This section searches for the thickness of a film with (311) faces that gives NiSi2 (fluorite) a mean nearest-neighbour distance of 2.2859 Å, within 0.0006 Å, using r2SCAN in the unnamed code. Only the settings 4.9, 9.8, 14.6 and 19.5 Å can be used for runs.

At 14.6 Å, the first calculation gives 2.2903 Å. This is above the target, and one run does not show which way to go, so a second run is made at 4.9 Å. It gives 2.2839 Å. Since the results at 4.9 Å and 14.6 Å bracket the target, we try 9.8 Å, which lies between them, and get 2.2859 Å. The result is within the tolerance, which ends the search.

All runs described so far are summarized below, listed in the order they were performed.

<table>
<tr><th>thickness (Å)</th><th>mean nearest-neighbour distance (Å)</th></tr>
<tr><td>14.6</td><td>2.2903</td></tr>
<tr><td>4.9</td><td>2.2839</td></tr>
<tr><td>9.8</td><td>2.2859</td></tr>
</table>